### Screening films that contain mercury for a wanted band gap

This search goes through 14 films that contain mercury to find one with a band gap of 1.17 eV, within 0.08 eV. The band gap is calculated for one candidate at a time, using LDA in VASP.

From previous calculations, we already know the mean nearest-neighbour distance of every candidate. They are listed below.

```
candidate,crystal structure,film,mean nearest-neighbour distance (Å)
Ag2HgSiTe4(100),I-42m,15.5 Å,2.5898
HgPd(110),–,"11 Å, Hg at the surface",2.7707
Mg9CdHg2(111),–,"8 Å, Hg at the surface",3.0200
Zn2Hg3Pd5(110),–,"11 Å, Zn at the surface",2.6800
CdHgTeS(11-20),P3m1,6.5 Å,2.5308
LiHg3(0001),P6_3/mmc,9.4 Å,2.9400
MgHgS2(11-20),R3m,8.1 Å,2.4038
HgCdTe2(11-20),P3m1,9.1 Å,2.7394
Fe2Hg3Pd5(110),–,"11 Å, Fe at the surface",2.6601
Hg2TeSe(11-20),P3m1,6.6 Å,2.6307
CdHgAsI(11-20),R3m,4.4 Å,2.5878
ZnCdHgS3(010),Imm2,7.9 Å,2.3638
Hg2AsI(11-20),R3m,4.5 Å,2.5832
HgZnTe2(11-20),R3m,8.8 Å,2.6198
```

For films that contain mercury, earlier results suggest that the mean nearest-neighbour distance and the band gap tend to move in opposite directions: a larger mean nearest-neighbour distance mostly means a smaller band gap. That guides which candidate to try. Starting with Mg9CdHg2(111), we get 0.00 eV. Too low, so the next candidate should have a smaller mean nearest-neighbour distance. We take HgPd(110) (2.7707 Å) and get 0.00 eV. To bring the value up, we choose a crystal with a smaller mean nearest-neighbour distance, namely CdHgTeS(11-20) (2.5308 Å). The result is 1.31 eV. Drawing a straight line through the last two points, the target should be near a mean nearest-neighbour distance of 2.5564 Å. We take Hg2AsI(11-20) (2.5832 Å), the nearest one left, and get 1.96 eV. Hg2AsI(11-20) does not follow the rule of thumb: its result moved away from the target. So the mean nearest-neighbour distance is not everything, and we continue. To bring the value down, we choose a crystal with a larger mean nearest-neighbour distance, namely HgCdTe2(11-20) (2.7394 Å). The result is 1.15 eV. This is close enough to the target of 1.17 eV, so the search ends with this crystal after five runs.